Target: a mean nearest-neighbour distance of 2.197 Å for NaAgO (half-Heusler), within 0.007 Å, set by thickness of a film with (110) faces. Runs use PBEsol in Quantum ESPRESSO. The accessible settings are limited to 3.9, 5.9, 7.9 and 9.9 Å.

The first run, at 3.9 Å, gives 2.095 Å.
Since the first run, at an extreme setting, came out too low, only the settings on one side remain. Setting 7.9 Å follows and gives 2.198 Å.
The target 2.197 Å is met within the tolerance, which ends the search after two runs.